We have 11 films that contain indium and want one with an ionisation energy of 5.057 eV, give or take 0.030 eV. The ionisation energy is obtained from WC calculations in GPAW, for one candidate after another. Note for reference: the atomic positions and cells were relaxed with r2SCAN before these calculations were run.

Earlier calculations give the following values of band gap for the candidates.

\begin{tabular}{lrrr}
\hline
candidate & crystal structure & film & band gap (eV) \\
\hline
Ga2In3As5(100) & Imm2 & 8.4 Å & 1.068 \\
GaInAsN(11-20) & P3m1 & 3.8 Å & 1.905 \\
GaIn2SbAs2(010) & Imm2 & 12.9 Å & 0.493 \\
Ga3In2Sb5(100) & Imm2 & 6.7 Å & 0.240 \\
Al2InSb3(100) & I-4m2 & 11.1 Å & 0.533 \\
InAlSb2(11-20) & P3m1 & 4.5 Å & 1.473 \\
AlInAsP(100) & Pmn2\_1 & 6.1 Å & 0.709 \\
In3AsP2(11-20) & P3m1 & 8.4 Å & 1.089 \\
AgInTe2(110) & I-42d & 9.1 Å & 1.056 \\
InAs(001) & Pa-3 & 11.1 Å & 0.418 \\
GaInP2(11-20) & P3m1 & 10.0 Å & 1.383 \\
\hline
\end{tabular}

For films that contain indium, previous results suggest that the ionisation energy is mostly higher where the band gap is larger. The choice is guided by this.

The search begins with GaInP2(11-20), which gives 5.309 eV. The value exceeds the target, so we turn to a crystal with a smaller band gap. For Ga2In3As5(100), at 1.068 eV, the result is 4.904 eV. From a straight line through the last two results, the target should lie at a band gap of about 1.187 eV. Among the remaining crystals, In3AsP2(11-20) is closest with 1.089 eV. Its result is 5.117 eV. The search ends without a match. On the results so far and the rule guiding the search, the crystal sought should have a band gap between 1.068 eV and 1.089 eV, yet none of the untried candidates falls in that range. The closest result was that of In3AsP2(11-20), at 5.117 eV.